# The shear strain between [1-100] and [11-20] required for a given band gap of SnS2 (CdI2 type)

Calculations with rVV10 in Quantum ESPRESSO are used to find the shear strain between [1-100] and [11-20] at which the band gap of SnS2 (CdI2 type) comes to 1.434 eV, allowing a deviation of 0.009 eV. Structural relaxation preceded these calculations and was carried out with HSE06+D3. It should be understood that results can be obtained solely at 0, +1.2, +2.4 and +3.6 %.

A first calculation at 0 % yields 1.505 eV.

The first run used a setting at one end of the available range, and its result was too high. Only settings on one side therefore remain, and the next run uses +2.4 %, which gives 1.382 eV.

Drawing a straight line through the two most recent results, one expects the target at roughly +1.4 %. At +1.2 %, the nearest setting to this, the value is 1.440 eV.

At +1.2 % the result, 1.440 eV, is within the required tolerance. The search is complete after three runs.